Using PBE+D3(BJ) in VASP 6.6.1, we calculate the change in volume per atom of 8 point defects in crystals that contain zirconium one at a time until one comes to -1.51 %, within 0.10 %. The following table collects the distance to the site's neighbours of the candidates, as found in earlier calculations.

\begin{tabular}{lrrr}
\hline
candidate & crystal structure & defect & mean distance to neighbours (Å) \\
\hline
Zr2Te2SeS & P3m1 & As-doped, cell of 24 atoms & 2.621 \\
Zr2SeS3 & P3m1 & 16.7\% As & 2.750 \\
ZrWS4 & P-6m2 & V-doped, cell of 24 atoms & 2.375 \\
ZrSnTeS3 & P3m1 & Bi-doped, cell of 36 atoms & 2.778 \\
ZrPCl & P3m1 & S-doped, +0.8\% biaxial strain in the (0001) plane, cell of 27 atoms & 2.583 \\
ZrHfTi2S8 & P2/m & 6.25\% As & 2.651 \\
ZrPtTeSe3 & P3m1 & S-doped, cell of 24 atoms & 2.396 \\
ZrSnSe2S2 & P3m1 & N-doped, cell of 24 atoms & 2.178 \\
\hline
\end{tabular}

Among point defects in crystals that contain zirconium, a larger distance to the site's neighbours has mostly gone together with a larger change in volume per atom in earlier results, and we use this to choose.

We start with Bi-doped ZrSnTeS3, whose change in volume per atom comes out as 0.63 %. The value exceeds the target, so we turn to a crystal with a smaller distance to the site's neighbours. For S-doped ZrPtTeSe3, at 2.396 Å, the result is -1.82 %. Too low. The next candidate, S-doped ZrPCl, has a larger distance to the site's neighbours (2.583 Å) and gives -1.40 %. The search ends without a match. On the results so far and the rule guiding the search, the crystal sought should have a distance to the site's neighbours between 2.396 Å and 2.583 Å, yet none of the untried candidates falls in that range. The closest result was that of S-doped ZrPCl, at -1.40 %.